Finding the biaxial strain in the (0001) plane that gives a target volume per atom for BaTiO3 (R3m)

The aim is the biaxial strain in the (0001) plane at which BaTiO3 (R3m) has a volume per atom of 13.716 Å³ (tolerance 0.050 Å³). Runs were done with MACE-MPA-0 in MACE 0.3.16. The setting can only take the values -2, -1, 0, +1 and +2 %.

Starting at 0 % gives 13.483 Å³. The last value is too low, and stretching a crystal usually gives it more volume. The next setting is therefore +1 %, with a result of 13.718 Å³. That is within the tolerance of the target, so the search stops here after two runs. For exactly 13.716 Å³, interpolation between the runs gives about +0.99 %.